The aim is to find, among 14 crystals that contain copper, a crystal whose bulk modulus is 76.9 GPa to within 4.0 GPa. Candidates were calculated one after another using WC in SIESTA 5.4.2. Values of the volume per atom from earlier calculations are available for all candidates and are shown in the table.

| candidate | structure | volume per atom (Å³) |
|---|---|---|
| Cu3AgI4 | P-43m | 28.009 |
| Ti3Cu | Pm-3n | 15.035 |
| Ga3CuP2Se2 | P-4m2 | 21.334 |
| MgCu2 | P6/mmm | 13.914 |
| TiCuO2 | R-3m | 10.980 |
| AlCuSn | Ima2 | 17.357 |
| CuAsS2 | P3m1 | 18.106 |
| CaCuSe2 | P4/mmm | 22.143 |
| CuSn4 | Ccce | 23.851 |
| CuAgI2 | P-4m2 | 29.737 |
| GaCuSe2 | I-42d | 22.151 |
| LaCuO2 | P6_3/mmc | 17.798 |
| ScInCu2O4 | P-3m1 | 13.219 |
| CuInS2 | P-4m2 | 21.113 |

Among crystals that contain copper, a larger volume per atom has in earlier results mostly gone together with a lower bulk modulus, and the search makes use of this.

1. The first candidate is GaCuSe2, whose bulk modulus comes out as 66.1 GPa.
2. The next candidate is CuInS2, selected for its smaller volume per atom of 21.113 Å³, since the previous value was too low. Its result is 74.3 GPa.

The result falls within the tolerance, so this crystal is the one that was looked for, and the search ends after two runs.